Among 8 crystals that contain silicon, the aim is a refractive index of 2.19 (tolerance 0.03). Candidates are calculated one by one using AM05 in VASP 6.6.1. All structures had been relaxed with r2SCAN prior to these calculations.

For each candidate, the band gap is known from earlier calculations and is listed below.

```
candidate,structure,band gap (eV)
SiN,Pnnm,1.557
Lu2Si2O7,C2/m,4.802
TiSiO4,F-43m,4.053
Hf2SiSnO8,I-4m2,3.567
BeAl2SiN4,I-42m,3.298
SiCN2,Pmn2_1,1.516
Si5SnN8,Pm,3.062
TiSi2GeO8,C2,4.418
```

Prior data on crystals that contain silicon link a larger band gap with a lower refractive index in most cases. This relation directs the search.

1. First, TiSi2GeO8 is calculated, yielding 1.64.
2. Since the value lies below the target, we choose SiN, a crystal with a smaller band gap (1.557 eV). It returns 2.30.
3. The result exceeds the target. We turn to Si5SnN8, whose band gap is larger at 3.062 eV, and obtain 2.13.

The search ends without a match. The results so far and the guiding rule place the wanted crystal at a band gap between 1.557 eV and 3.062 eV, yet no untried candidate lies in that interval. The closest result, 2.13, belongs to Si5SnN8.